Controlling the minimum direct gap of Cd2HgF6 (P-3m1) by biaxial strain in the (0001) plane

At what biaxial strain in the (0001) plane does the minimum direct gap of Cd2HgF6 (P-3m1) reach 1.863 eV within 0.010 eV? Runs with PBEsol in GPAW settle this. Calculations are available only at -3, -1.5, 0, +1.5 and +3 %, so the answer must be chosen from these settings.

A first calculation at 0 % yields 1.928 eV.

The result lies above the target, but one run cannot tell which way the setting should move. A run at +1.5 % gives 1.983 eV.

A straight line through the two latest results gives about −1.8 % for the target. The nearest available setting, −1.5 %, yields 1.885 eV.

The change was in the right direction yet fell short, and −3 % is tried next, with 1.856 eV as the result.

This agrees with the target of 1.863 eV within the tolerance, so the search ends after four runs.